The question is this. At which biaxial strain in the (0001) plane does the strain normal to the plane of Al5As3P2 (R3m) reach 0.50 %, within 0.06 %? Calculations with GFN1-xTB in tblite will answer it. Only the settings -1, -0.5, +0.5 and +1 % can be computed. Values between them are not available.

At +1 %, the starting point, the value is -0.60 %. So far the result is too low. It is known that a crystal that is stretched in a plane usually gets thinner across it. The search therefore moves to -0.5 %. The value there is 0.30 %. A straight line through the two latest results suggests about -0.83 %. Since -1 % is the nearest setting, we run there. It gives 0.61 %. The target of 0.50 % falls between the results of -1 % and -0.5 %, which are adjacent settings. Both miss the tolerance. We therefore report -1 % as the closest, with 0.61 %. A linear estimate gives about -0.82 % for the target.